The aim is to find, among 9 crystals that contain calcium, one whose elastic constant C12 is 33 GPa to within 3 GPa. Each candidate is calculated in turn with MACE-MPA-0, using MACE 0.3.16. The table below lists the mean nearest-neighbour distance for each candidate, taken from earlier calculations.

```
candidate           mean nearest-neighbour distance (Å)
CaRu2PbO6 (P4/mmm)                               2.1392
Ca3ZnO4 (P-6m2)                                  2.2267
SrCaNb2O6 (Fm-3m)                                2.1972
CaIn2Si2 (P4mm)                                  2.7994
Ca3AsN (Pm-3m)                                   2.5803
CaAlCdSi2 (P3m1)                                 2.6878
Ca8ZnCdO10 (R-3m)                                2.3780
Ca2AlSbO6 (Fm-3m)                                2.0766
CaY (CsCl type)                                  3.6167
```

Among crystals that contain calcium, a larger mean nearest-neighbour distance has mostly gone with a lower elastic constant C12 in earlier results. We use that to guide the choice.

Our first calculation is for CaIn2Si2 and gives 19 GPa.

Too low a value calls for a smaller mean nearest-neighbour distance. The candidate CaAlCdSi2, with 2.6878 Å, is calculated next and gives 31 GPa.

With that, the crystal we were after is found, after two runs.